At which biaxial strain in the (001) plane does ZnSiN2 (Pna2_1) have a band gap of 3.40 eV, to within 0.01 eV? Calculations with PBEsol in GPAW 26.7.0 are used to answer this. For now, the runs are limited to the settings -0.5, 0, +0.5 and +1 %.

Starting at +0.5 %, the calculation gives 3.32 eV. The result lies below the target. To find out which way to move, a second run is made at -0.5 %, giving 3.47 eV. Using a straight line through the two latest results gives about -0.03 %, and the run at 0 %, the nearest setting, gives 3.40 eV. Here the result falls within the tolerance around the target 3.40 eV, and the search ends.